Finding a wanted ionisation energy among sheets that contain zirconium

Here we go through 13 sheets that contain zirconium, calculating the ionisation energy of one at a time with LDA in VASP 6.6.1, until one reaches 5.88 eV within 0.04 eV.

From earlier calculations, the candidates have the following mean nearest-neighbour distances.

| candidate | form | mean nearest-neighbour distance (Å) |
|---|---|---|
| ZrSeS | turned 180°, Se over Zr | 2.58 |
| ZrHfPtS6 | single layer | 2.43 |
| ZrTiSn2S8 | single layer | 2.45 |
| ZrHf2Se3S3 | single layer | 2.55 |
| ZrHfBr2N2 | single layer | 2.35 |
| ZrSnS4 | single layer | 2.53 |
| Zr3TeSeS4 | single layer | 2.58 |
| Zr4Se3S5 | single layer | 2.56 |
| ZrHfSeS3 | single layer | 2.53 |
| ZrO2 | single layer | 2.09 |
| ZrS2 | parallel, S over S | 2.54 |
| Zr2PtSnS8 | single layer | 2.44 |
| ZrSe2 | 4 layers | 2.66 |

Among sheets that contain zirconium, a larger mean nearest-neighbour distance has in earlier results mostly gone with a lower ionisation energy, and we use this to pick the next candidate.

The first candidate is Zr2PtSnS8, and its ionisation energy comes out as 6.44 eV. The result is above the target. Next is Zr4Se3S5, with a larger mean nearest-neighbour distance of 2.56 Å, which gives 6.05 eV. Since the value is too high, we move to ZrSeS, which has a larger mean nearest-neighbour distance (2.58 Å). The result is 5.87 eV. So this is the crystal that matches the target of 5.88 eV, and the search ends.